Finding a crystal with a given minimum optical phonon frequency among crystals of four elements

The target is a minimum optical phonon frequency of 107 cm⁻¹, with a tolerance of 3 cm⁻¹. There are 12 crystals of four elements to choose from. We calculate them one at a time, with PET-OMAD-S+D3(BJ) in UPET 0.3.1.

For each candidate, the bulk modulus has been calculated before. These values are collected below.

```
candidate          bulk modulus (GPa)
YBi2SbS6 (Cm)                      43
Al3InAs2N2 (C2)                   115
Zn2SiGeSb4 (I-4)                   57
BiSb5Te6Se3 (Cm)                   47
AlGa2As2P (I-4m2)                  76
Ir2SbAsS2 (P2_1)                  170
SiGePbN4 (Pm)                     146
GaIn2AsN2 (Imm2)                  110
MgZn5Te3S3 (P3m1)                  62
Li2NbBiO6 (R3)                     78
ScAlIn2N4 (Cm)                    154
Al3SbAsP (Imm2)                    71
```

For crystals of four elements, a higher bulk modulus mostly goes with a higher minimum optical phonon frequency. Earlier results show this. It helps us pick the next candidate. We start with SiGePbN4. The calculation gives 42 cm⁻¹. The target is higher than this. We move to a crystal with a higher bulk modulus. That is Ir2SbAsS2, at 170 GPa. The result is 108 cm⁻¹. That is a match. The crystal meets the target of 107 cm⁻¹, and the search ends after two runs.